The aim was to identify the biaxial strain in the (0001) plane at which HfSe2 (CdI2 type) has a minimum direct gap of 2.100 eV, within 0.007 eV. To this end, HSE06@PBE calculations were carried out with GPAW. The atomic positions and cell parameters had been optimized with PBE+D3(BJ) before these calculations were performed. The available settings are restricted to 0, +1, +2 and +3 %.

A value of 2.243 eV resulted from the initial run at 0 %. The first run sat at the edge of the available settings and exceeded the target. The search therefore moved inward to +2 %, where the result was 2.164 eV. A straight line through the last two runs reaches the target at about +3.6 %. The nearest available setting, +3 %, gave 2.098 eV. The deviation from the target of 2.100 eV is smaller than the tolerance, and the search was stopped at this point.